### Finding the strain along [110] under uniaxial stress that gives B2AsN (P-4m2) a wanted density

This section searches for the strain along [110] under uniaxial stress that brings the density of B2AsN (P-4m2) to 4.83 g/cm³, within 0.01 g/cm³. All runs use PBE in CP2K. For this question, the available settings are -3, -1.5, 0, +1.5 and +3 %, and we cannot compute any values in between.

The search starts at -1.5 %, where the result is 4.79 g/cm³. So far the result is too low. We know that stretching a crystal usually lowers its density. This points to -3 %, which yields 4.83 g/cm³. Since the value is within the tolerance, the search ends.